SrTiO3 (I4/mcm): density controlled by biaxial strain in the (001) plane

A series of PBE calculations with VASP was used to identify the biaxial strain in the (001) plane at which the density of SrTiO3 (I4/mcm) comes to 5.14 g/cm³, within 0.01 g/cm³. Calculations are available only at the following settings: -3.6, -2.4, -1.2 and 0 %.

The search started at 0 % with a result of 4.98 g/cm³.

Because stretching a crystal usually lowers its density, a value that is too low indicates on which side the target lies. The next run was therefore made at -2.4 % and yielded 5.14 g/cm³. This lies within the tolerance of the target value, and the search therefore stops here.